Runs with PET-OMAD-S in UPET determine the pressure at which AgW (Cmmm) has a lattice parameter c of 4.682 Å, within 0.006 Å. Runs are possible at 0, 2.5, 5 and 7.5 GPa only.

The first run, at 0 GPa, gives 4.799 Å. The current value is too high. It is known that pressure usually shortens the lattice parameters. This points the search to 5 GPa, and the run there gives 4.721 Å. A straight line through the two latest results meets the target near 7.5 GPa. The closest available setting is 7.5 GPa, which gives 4.685 Å. With this result inside the tolerance, the search concludes after three runs.